The question was at which pressure the mean nearest-neighbour distance of BaAl4 (I4/mmm) would be 2.812 Å, with a tolerance of 0.003 Å. It was answered by runs with PET-OMat-S in UPET. At no setting other than 0, 1, 2 and 4 GPa was a run possible.

The run at 0 GPa came first and gave 2.880 Å. 1 GPa was tried next and gave 2.861 Å. It had been chosen because the value was too high and because pressure usually brings the atoms closer together. From the last two runs, a linear estimate placed the target at roughly 3.6 GPa. The nearest setting available was 4 GPa, which gave 2.810 Å. With this value inside the tolerance, the search was complete after three runs.